## Adjusting the thickness of a film with (11-20) faces to reach a wanted mean nearest-neighbour distance in AlAg (WC type)

Our target is a mean nearest-neighbour distance of 2.6780 Å for AlAg (WC type), with a tolerance of 0.0030 Å. The quantity to vary is the thickness of a film with (11-20) faces. Calculations are done with PET-MAD-S 1.6 in UPET 0.3.1. The allowed settings are 5.8, 7.3, 8.8 and 10.2 Å, and no others.

The first run is at 10.2 Å. It gives 2.7310 Å. The first setting lies at the end of the range. Its value is too high. So the search continues on the one side that is left, with 8.8 Å. This gives 2.7180 Å.

The direction is correct. The step was too small, so we try 7.3 Å. This gives 2.7071 Å. The last step went the right way, but not far enough. We continue to 5.8 Å. This gives 2.6793 Å. This lies within the tolerance, so we are done.